## Screening crystals that contain germanium for a target mean nearest-neighbour distance

To find which of 11 crystals that contain germanium reaches a mean nearest-neighbour distance of 1.81 Å, to within 0.03 Å, the candidates go through r2SCAN calculations in VASP 6.6.1 one at a time.

The mean atomic mass of every candidate is already known and listed below.

| candidate | structure | mean atomic mass (u) |
|---|---|---|
| Ge3Sn3N8 | Pm | 49 |
| Si8GeC | R3m | 31 |
| Hf3Ge3N8 | C2 | 62 |
| Ba2HfGeO6 | P4/mmm | 62 |
| ZrHf2GeO8 | C2/m | 54 |
| Ge2Bi2Te5 | Cm | 133 |
| TaGe | rock salt | 127 |
| Si2GeP4 | P2_1/m | 36 |
| ZrHfSiGe | Pmm2 | 93 |
| Si4Ge4SnC | Imm2 | 53 |
| ZrSi2GeO8 | C2/m | 29 |

Among crystals that contain germanium, a higher mean atomic mass has mostly gone with a larger mean nearest-neighbour distance in earlier results, and the search uses this to pick candidates.

1. For TaGe, the first candidate, the result is 2.62 Å.
2. The result is too high. Aiming lower, we pick a candidate with a lower mean atomic mass, namely Ge3Sn3N8 with 49 u, and obtain 1.91 Å.
3. A straight line through the last two results puts the target at a mean atomic mass of about 38 u. Of the crystals left, Si2GeP4 comes nearest, at 36 u, and gives 2.24 Å.
4. Here the rule of thumb fails: Si2GeP4 takes the result away from the target. Clearly the mean atomic mass is not the whole story, and the search goes on. Since the result is too high, the search turns to ZrSi2GeO8, whose mean atomic mass is lower at 29 u. Its result is 1.82 Å.

That is close enough to the target to end the search, after four runs, with this crystal.